Finding the biaxial strain in the (111) plane that gives NbRh3 (Cu3Au type) a chosen volume per atom

The question here is at which biaxial strain in the (111) plane the volume per atom of NbRh3 (Cu3Au type) reaches 14.010 Å³, to within 0.030 Å³. We answer it with PBEsol calculations in the unnamed plane-wave code. The available settings are -3, -2, -1 and 0 %. Any answer therefore has to be one of these values.

Our first calculation is at -3 %. The result is 13.598 Å³. The result so far is too low. Since stretching a crystal usually gives it more volume, the next setting should lie on the side that corrects this, so we ran -2 %, which gave 13.803 Å³.

Assuming the result changes linearly through the last two runs, the target lies at about -1.0 %. Using the nearest possible setting, -1 %, we obtain 14.010 Å³. This result meets the target within the tolerance, so we stopped the search at this point.

All runs mentioned so far appear below, listed in the order they were made.

| strain (%) | volume per atom (Å³) |
|---|---|
| -3 | 13.598 |
| -2 | 13.803 |
| -1 | 14.010 |